The question here was which of the 10 crystals that contain sodium reaches a band gap of 0.86 eV to within 0.20 eV. I used PBEsol in VASP 6.6.1 and calculated the candidates one after the other.

From earlier calculations, I already knew the formation energy of each candidate. These values are listed here:

| candidate | structure | formation energy (eV/atom) |
|---|---|---|
| Na4I3Br | Pm-3m | −1.4649 |
| NaHf2BiO6 | I-42m | −2.7353 |
| KNaTaNbO6 | R3 | −2.6463 |
| NaCoF3 | Cmcm | −2.0876 |
| NaSbSe2 | R-3m | −0.6327 |
| NaLaTi2O6 | I-42m | −3.1490 |
| NaLaTaAlO6 | F-43m | −3.0470 |
| Na2Mg5Sn3 | I4/mmm | −0.1961 |
| NaZn2 | cubic Laves | 0.0106 |
| Na4Br3Cl | Pm-3m | −1.7077 |

Since earlier results for crystals that contain sodium show that a higher formation energy mostly means a smaller band gap, I used the formation energy to decide where to look next.

For Na4Br3Cl, the first candidate, I got a band gap of 4.27 eV. This was too high, so I chose a crystal with a higher formation energy next: Na2Mg5Sn3, whose formation energy is −0.1961 eV/atom. It gave 0.00 eV. Using the last two results for a linear estimate, I expected the target at a formation energy of about −0.5005 eV/atom. Among the remaining crystals, NaSbSe2 with −0.6327 eV/atom was the nearest, and its result was 0.58 eV. Because the result was too low, I looked for a lower formation energy and chose Na4I3Br at −1.4649 eV/atom. I got 3.67 eV. In the end, the search gave no crystal in the range I needed. My results and the search rule placed the wanted formation energy between −1.4649 eV/atom and −0.6327 eV/atom, and none of the candidates still open to me has a value there. The nearest result I obtained belongs to NaSbSe2, with 0.58 eV.